## Finding the biaxial strain in the (0001) plane at which Li2TaNbO6 (R3) reaches a given mean nearest-neighbour distance

The target is a mean nearest-neighbour distance of 1.9921 Å for Li2TaNbO6 (R3), within 0.0020 Å, and the setting to find is the biaxial strain in the (0001) plane. The runs used PBE in SIESTA. Runs are possible only at 0, +1.5, +3 and +4.5 %.

Starting at 0 % gives 1.9617 Å.

The value so far is too low. Since stretching a crystal usually moves its atoms apart, the next run was +3 %, which gave 1.9910 Å. This meets the target of 1.9921 Å within the tolerance, and the search stops after two runs.